The aim was to find, among 14 crystals that contain silicon, a crystal whose mean nearest-neighbour distance is 2.21 Å to within 0.03 Å. Each candidate was calculated separately using r2SCAN in the unnamed code. The mean atomic mass is already known for all candidates:

| candidate | structure | mean atomic mass (u) |
|---|---|---|
| ZrSi4Ge4C | Imm2 | 50.61 |
| Ru4SiGe | Pmn2_1 | 84.17 |
| HfRuSi | P-62m | 102.55 |
| TaNbSi | Fmmm | 100.65 |
| ZnAu2SiSe2S2 | C2 | 88.68 |
| CoPd2RuSi8 | R-3m | 49.79 |
| Mo3SiC2 | P6_3/mmc | 56.66 |
| Ti4CoNi2IrSi4 | Pm | 56.03 |
| Ge2SiN4 | Cc | 32.77 |
| SrSi2 | I4_1/amd | 47.93 |
| SiPb | rock salt | 117.64 |
| SiSn3O8 | Cmmm | 42.68 |
| Si4Ge3Sn3PbC5 | Pm | 59.60 |
| Si7Ge4C | Cm | 41.59 |

As a guide, earlier results for crystals that contain silicon suggest that a higher mean atomic mass usually goes with a larger mean nearest-neighbour distance, and candidates are chosen on that basis. For the first candidate, SrSi2, the mean nearest-neighbour distance comes out as 2.61 Å. Since the result is above the target, I chose a crystal with a lower mean atomic mass, namely Ge2SiN4 (32.77 u), which gave 1.78 Å. A linear estimate from the last two points places the target near a mean atomic mass of 40.62 u. The closest remaining candidate is Si7Ge4C, at 41.59 u, which yielded 2.24 Å. That matches the target of 2.21 Å, so this crystal is the one looked for.